### Worked example: tuning the lattice parameter a of ZnSe (zinc blende) through the pressure

The task in this exercise is to find the pressure that brings the lattice parameter a of ZnSe (zinc blende) to 5.6103 Å, to within 0.0030 Å, using r2SCAN as implemented in the unnamed code. Calculations are available only at the following settings: 0, 0.5, 1 and 2 GPa.

The first run, at 0 GPa, gives 5.6654 Å. So far the result is too high. We know that pressure usually shortens the lattice parameters. Following that, the next run uses 1 GPa and yields 5.6376 Å. Fitting a straight line to the last two results puts the target at roughly 1.98 GPa. Running at 2 GPa, the nearest setting, gives 5.6115 Å. With this result inside the tolerance, the search ends after three runs.